Searching over thickness of a film with (100) faces for a target density of states near the Fermi level in NiPdGe (P4/nmm)

The aim here is to find the thickness of a film with (100) faces that gives NiPdGe (P4/nmm) a density of states near the Fermi level of 0.383 states/eV per atom, within 0.007 states/eV per atom. I ran the calculations with PBE in VASP. The settings are limited to 3.6, 5.5, 7.3 and 9.1 Å, so any run has to use one of them.

My first run was at 7.3 Å. It gave 0.485 states/eV per atom. The value is too high, and one run alone does not show the direction. A second run at 9.1 Å gave 0.381 states/eV per atom. Since this lies within the tolerance, no further runs were needed. The search took two runs in total.